At which biaxial strain in the (0001) plane does the mean nearest-neighbour distance of Hf3Ge3N8 (P-6) reach 1.917 Å, to within 0.001 Å? Calculations with PBEsol in VASP 6.6.1 are used to find out. A run may be requested at -2, -1, 0, +1 and +2 %, but not at any other setting.

The first run, at −2 %, gives 1.889 Å. As things stand the result is too low. We know that stretching a crystal usually moves its atoms apart, and this points towards −1 %. That setting gives 1.895 Å.

From the last two runs, a linear estimate places the target near +2.7 %. The run at +2 %, the nearest available, yields 1.917 Å. That is close enough to the target to count, and the search ends here.